### Which strain along [100] under uniaxial stress gives the wanted maximum atomic spin moment for FeCoB (Amm2)

I looked for the strain along [100] under uniaxial stress at which FeCoB (Amm2) has a maximum atomic spin moment of 1.98 μB, within 0.01 μB. The runs used PBE in GPAW 26.7.0 with local orbitals. Keep in mind that the settings are limited to -3, -1.5, 0, +1.5 and +3 %.

The first run, at 0 %, gave 2.08 μB. That is too high. One run doesn't tell which way to go, so I ran a second one at -1.5 %. It gave 2.02 μB. Drawing a straight line through the last two points gives about -2.5 %. The closest I could run was -3 %, which gave 1.95 μB. Neither -3 % nor -1.5 % is within the tolerance, though 1.98 μB lies between their results. They are neighbours, so nothing is left to try. The nearer one is -3 %, at 1.95 μB. A linear estimate gives about -2.4 %.